# Screening films with (100) faces for a chosen ionisation energy

Which of 11 films with (100) faces has an ionisation energy of 8.63 eV, within 0.10 eV? The ionisation energy is computed one candidate at a time with rSCAN in VASP. Relaxation was done separately, with PBE.

The band gap of every candidate is already known from previous calculations:

| candidate | crystal structure | film | band gap (eV) |
|---|---|---|---|
| YInN2(100) | P4/nmm | 8.6 Å | 0.146 |
| Al3SbAs2(100) | I-4m2 | 6.3 Å | 0.154 |
| RuTeSe(100) | Pmn2_1 | 9.9 Å | 0.174 |
| Al2InAs2P(100) | Imm2 | 4.1 Å | 2.167 |
| Si2SnC3(100) | Imm2 | 9.7 Å | 0.498 |
| SiGeO4(100) | Cmmm | 6.1 Å | 3.700 |
| SnSiO4(100) | P2_1 | 9.3 Å | 2.980 |
| Al2Ga3As5(100) | Imm2 | 8.1 Å | 1.413 |
| Pb5Se4S(100) | Immm | 8.7 Å | 1.368 |
| Al3Ga2As5(100) | I-4m2 | 6.1 Å | 0.560 |
| ZrO2(100) | I4_1/amd | 10.1 Å | 4.168 |

The choice uses a trend from earlier results for films with (100) faces: where the band gap is larger, the ionisation energy is mostly higher too.

First candidate Al2Ga3As5(100), result 5.45 eV.

Too low. A larger band gap should help, so the next candidate is SiGeO4(100), with a band gap of 3.700 eV. It gives 8.68 eV.

So this one matches 8.63 eV, and the search ends here.